Matching the Debye temperature of ScB2 (P6/mmm) to a target by changing the pressure

Calculations with PET-OMAD-S in UPET are used to find at which pressure the Debye temperature of ScB2 (P6/mmm) comes to 1088 K, within 6 K. Only the settings 0, 5, 10, 15 and 20 GPa can be used.

The search begins at 0 GPa, which gives 1058 K.

The search started at an end of the range. That result is too low. The remaining settings all lie on one side. We run 5 GPa next and obtain 1085 K.

This lies within the tolerance. The search stops here, after two runs.